The biaxial strain in the (001) plane that gives ScAl2GaP4 (P4/mmm) a chosen mean nearest-neighbour distance

For ScAl2GaP4 (P4/mmm), the mean nearest-neighbour distance depends on biaxial strain in the (001) plane. The aim is a value of 2.5344 Å, within 0.0020 Å. The calculations are done with MACE-MPA-0 in MACE 0.3.16. The settings at which a calculation may be performed are restricted to 0, +1, +2 and +3 %.

At +1 %, the first run yields 2.5239 Å. Too low so far. One point cannot show the trend. The next run is at +2 %, and it gives 2.5129 Å. A straight line through the last two runs reaches the target at about 0.0 %. The nearest available setting is 0 %. It gives 2.5349 Å. This is within the tolerance. The search ends here.